# Matching a wanted formation energy within a set of crystals of space group Pmm2

To find a crystal with a formation energy of −2.82 eV/atom, within 0.10 eV/atom, among 11 crystals of space group Pmm2, we calculate the formation energy of the candidates one by one, with r2SCAN in the unnamed plane-wave code.

From earlier calculations we already know the mean nearest-neighbour distance of every candidate. They are collected here.

```
candidate    mean nearest-neighbour distance (Å)
ZrWMo2Si4                                 2.5343
KLaHf2O6                                  2.1873
KLaTi2O6                                  2.0788
TaVN2                                     2.1375
Al3BAsP3                                  2.2725
ZrTiTa2Si4                                2.6004
HfTi2GeO8                                 1.8873
Al2Ga4AsP5                                2.3745
In3Ni2Cu2Sn                               2.5757
HfTi2Pb3O9                                2.0195
KLaZr2O6                                  2.1904
```

We are guided by earlier results for crystals of space group Pmm2, in which those with a larger mean nearest-neighbour distance mostly show a higher formation energy.

First we calculate In3Ni2Cu2Sn and obtain −0.01 eV/atom.

The result exceeds the target. Next comes TaVN2, with a smaller mean nearest-neighbour distance of 2.1375 Å, and it gives −1.29 eV/atom.

That is too high, so we turn to a crystal with a smaller mean nearest-neighbour distance: HfTi2GeO8, whose mean nearest-neighbour distance is 1.8873 Å. It gives −2.89 eV/atom.

That matches the target of −2.82 eV/atom, so this crystal is the one sought.